This search looks for the biaxial strain in the (001) plane that gives ZrHf3Se8 (Amm2) a band gap of 0.482 eV, allowing 0.008 eV. All runs are done in the unnamed code with r2SCAN. All calculations start from structures relaxed earlier with PBEsol. For this search, runs are limited to -1.5, -1, -0.5 and 0 %.

The search starts at 0 %, which gives 0.532 eV. Because the starting setting lies at the edge of the range and its result is too high, the remaining settings all lie on one side. Of these, -1 % is run next and yields 0.426 eV. Fitting a straight line to the last two results puts the target near -0.47 %. The run is made at -0.5 %, the nearest available setting, and gives 0.481 eV. This meets the target of 0.482 eV within the tolerance, and the search is complete after three runs.